I search 13 crystals that contain bromine for a formation energy of -1.5106 eV/atom, within 0.0600 eV/atom. Each candidate gets its own PBE calculation in VASP 6.6.1. Here is the mean nearest-neighbour distance for each candidate, as known from earlier calculations.

```json
[
  {"candidate": "NaBr (CsCl type)", "mean nearest-neighbour distance (Å)": 3.2304},
  {"candidate": "Cu2SbBr (R-3m)", "mean nearest-neighbour distance (Å)": 2.7151},
  {"candidate": "LaCeBr6 (P-6)", "mean nearest-neighbour distance (Å)": 3.0753},
  {"candidate": "RbKIBr (P4/mmm)", "mean nearest-neighbour distance (Å)": 3.5434},
  {"candidate": "Mn2PBr (R-3m)", "mean nearest-neighbour distance (Å)": 2.5470},
  {"candidate": "Cs2PbPBr (Cmmm)", "mean nearest-neighbour distance (Å)": 3.1319},
  {"candidate": "Rb2Pb2H5Br (P4/mmm)", "mean nearest-neighbour distance (Å)": 2.5406},
  {"candidate": "K2OsH5Br (I4mm)", "mean nearest-neighbour distance (Å)": 2.0426},
  {"candidate": "K2PbBr6 (P4/mnc)", "mean nearest-neighbour distance (Å)": 2.9252},
  {"candidate": "Cs3Sb2Br9 (P-3m1)", "mean nearest-neighbour distance (Å)": 3.0440},
  {"candidate": "ScAlBr5Cl (P1)", "mean nearest-neighbour distance (Å)": 2.4946},
  {"candidate": "NaAuBr3 (C2/m)", "mean nearest-neighbour distance (Å)": 2.5710},
  {"candidate": "CsPbBr3 (Pnma)", "mean nearest-neighbour distance (Å)": 3.1516}
]
```

I let earlier results for crystals that contain bromine guide the choice. In those, the formation energy is mostly lower where the mean nearest-neighbour distance is larger.

K2PbBr6 goes first, at -1.1440 eV/atom. Too high, so I move to a larger mean nearest-neighbour distance. CsPbBr3 has 3.1516 Å and comes out at -1.4100 eV/atom. The linear estimate from the last two results points to a mean nearest-neighbour distance of about 3.2372 Å. NaBr is nearest among those left, with 3.2304 Å, and comes out at -1.4977 eV/atom. That is within the tolerance, so this is the crystal the search was for.